Among 12 crystals of space group P-3m1, one with an elastic constant C44 of 84.00 GPa ± 4.00 GPa is sought. Each candidate is calculated in turn, using MACE-MPA-0 in MACE. The mean nearest-neighbour distance of each candidate is known from earlier calculations:

| candidate | mean nearest-neighbour distance (Å) |
|---|---|
| LiNiSn2 | 2.648 |
| YbLuAl2O6 | 1.937 |
| Ba2SrTi3O9 | 2.164 |
| Fe3Co4Ni2Si3 | 2.417 |
| Nb8Al2C3N3 | 2.278 |
| Sn3Se2S | 2.979 |
| YScTi2O6 | 2.039 |
| TaVC | 2.114 |
| In2Au2Sn | 2.861 |
| Ag3IBr2 | 2.964 |
| Au3PdSn4 | 2.813 |
| AlAu2BiO4 | 2.094 |

The choice relies on earlier results for crystals of space group P-3m1: where the mean nearest-neighbour distance is larger, the elastic constant C44 is mostly lower.

The first candidate is In2Au2Sn, with an elastic constant C44 of 8.07 GPa.

That is too low. Next comes a crystal with a smaller mean nearest-neighbour distance: AlAu2BiO4, at 2.094 Å. It gives 22.61 GPa.

Below target. YbLuAl2O6, whose mean nearest-neighbour distance is smaller at 1.937 Å, gives 80.45 GPa.

With a target of 84.00 GPa, this crystal meets the criterion, and no further crystals are needed.